For LiBr (rock salt), we search for the pressure that yields a band gap of 5.43 eV, allowing a deviation of 0.01 eV. Each trial is a calculation with LDA in FLEUR. It should be kept in mind that the geometries come from a prior relaxation with PBEsol. The settings available for the runs are limited to 0, 5, 10 and 15 GPa.

The first run, at 0 GPa, gives 4.86 eV.

An extreme setting was used for the first run, and the value it produced is too low. This leaves settings on one side only, and the natural next step is 5 GPa. That run gives 5.42 eV. The target is met at 5 GPa, where the result is 5.42 eV. This took two runs.